The formation energy of crystals of space group P1: looking for a target value

The question in this section is which of 12 crystals of space group P1 has a formation energy of -0.223 eV/atom, to within 0.020 eV/atom. The formation energy was calculated one candidate at a time with r2SCAN in the unnamed code.

The table below gives the mean atomic mass of every candidate, which was known beforehand.

| candidate | mean atomic mass (u) |
|---|---|
| Ga6In6Sb9As2P | 99.33 |
| ZnCdSn2As2P2 | 78.38 |
| AlGa10InAs2P10 | 54.11 |
| Pb2BiSb3S6O6 | 70.95 |
| AlTlCu2SeS3 | 66.70 |
| ZnAu2GeTe2Se2 | 118.14 |
| AlIn5SbAs3PN | 82.72 |
| MgGa2TeSe3 | 75.47 |
| AlGaCu2SeS3 | 49.87 |
| AlInCu2SeS3 | 55.51 |
| ZnCu2GeTe2Se2 | 84.78 |
| ZrHf3O8 | 62.89 |

In earlier results for crystals of space group P1, the mean atomic mass and the formation energy mostly rise together, with a higher mean atomic mass going with a higher formation energy, and this guided the choice.

1. The calculation for AlGaCu2SeS3, the first candidate, gives -0.806 eV/atom.
2. The result falls short of the target, so ZrHf3O8 was chosen for its higher mean atomic mass (62.89 u). It gives -3.769 eV/atom.
3. Contrary to the rule of thumb, ZrHf3O8 is further from the target, so other factors besides the mean atomic mass must play a part. The search continues. Since the result is too low, I moved to Ga6In6Sb9As2P, whose mean atomic mass is higher at 99.33 u, and this gives -0.255 eV/atom.
4. The value is below the target, so the next candidate has a higher mean atomic mass. This is ZnAu2GeTe2Se2 (118.14 u), which gives -0.221 eV/atom.

As this falls within the tolerance, this crystal is the one sought, and no further crystals were examined.